Sought: the pressure at which the lattice parameter a of PbAsO3 (Fm-3m) reaches 7.88 Å, within 0.01 Å. This is answered by calculations with PBEsol in VASP 6.6.1. Calculations are possible at 0, 2, 4 and 8 GPa and at no other setting.

First, 0 GPa is tried, giving 7.91 Å. So far the result is too high. It is known that pressure usually shortens the lattice parameters. The next setting was therefore 4 GPa, which gave 7.85 Å.

A linear estimate from the last two runs puts the target near 2.0 GPa. The closest setting available is 2 GPa, which gives 7.88 Å. This is within the tolerance of the target, and the search ends.